For Sb2Te3 (single layer), the strain along a shortest lattice vector under uniaxial stress yielding a band gap of 0.64 eV to within 0.01 eV is sought. PBEsol calculations with GPAW 26.7.0 are used for this purpose. The accessible settings were limited to -1.6, -0.8, 0, +0.8 and +1.6 %, and no intermediate values were considered.

A value of 0.68 eV results from the initial calculation at 0 %. As this value lies above the target and the direction of change is not yet known, a second run is performed at −1.6 %, giving 0.71 eV. Linear estimation based on the last two runs gives a setting of about +2.13 %. The run at +1.6 %, the closest available, results in 0.58 eV. A setting between 0 % and +1.6 %, where the target is bracketed, is tried next: at +0.8 %, 0.64 eV is obtained. The tolerance is therefore satisfied, and the search was completed after four runs.